Screening crystals of space group P6_3/mmc by band gap

The search covers 12 crystals of space group P6_3/mmc. The goal is a band gap of 4.121 eV within 0.090 eV, calculated for each candidate in turn with vdW-DF3-opt2 in Quantum ESPRESSO.

You start from the known mean atomic masses of the candidates, listed below.

| candidate | mean atomic mass (u) |
|---|---|
| GaInSe3 | 84.29 |
| AlAgO2 | 41.71 |
| Ti2In | 70.18 |
| W2N3 | 81.94 |
| GaInO3 | 46.51 |
| ScAgO2 | 46.21 |
| InAgO2 | 63.67 |
| WS2 | 82.65 |
| GaInS3 | 56.14 |
| BN | 12.41 |
| Ti2Al | 40.91 |
| MoS2 | 53.36 |

For crystals of space group P6_3/mmc, previous calculations show that mean atomic mass and band gap mostly move in opposite directions. A higher mean atomic mass thus points to a smaller band gap, and we choose accordingly.

GaInS3 comes first, with a band gap of 0.000 eV. That is too low, so the next candidate has a lower mean atomic mass: BN, with 12.41 u. It gives 4.101 eV. That matches the target of 4.121 eV, and the search ends after two runs.